Target for PbTe (rock salt): a mean nearest-neighbour distance of 3.268 Å, within 0.001 Å. I vary the strain along [111] under uniaxial stress and calculate each setting with HSE06 in the unnamed plane-wave code. I can only run the calculations at 0, +1.2, +2.4 and +3.6 %.

Run 1, at 0 %, gives 3.258 Å.

The last result is too low, and stretching a crystal usually moves its atoms apart. I therefore chose +2.4 % as the next setting. Result: 3.268 Å.

Close enough to 3.268 Å. I stop the search after two runs.